For AlN (wurtzite), the pressure is changed until the Grüneisen parameter comes to 0.531, within 0.010. Method: PBEsol. Program: VASP. Runs are available only at 0, 5, 10, 15 and 20 GPa.

The search starts at 0 GPa. The result is 0.740. Since the first value was too high and came from an end setting, the search can only move one way. It moves to 10 GPa, which gives 0.634. By a straight line through the last two results, the target lies near 19.7 GPa. So the next run is at 20 GPa. It gives 0.531. That is close enough to 0.531. Search done after three runs.

Each run from the text above is listed here in the order it was done.

| pressure (GPa) | Grüneisen parameter at 300 K |
|---|---|
| 0 | 0.740 |
| 10 | 0.634 |
| 20 | 0.531 |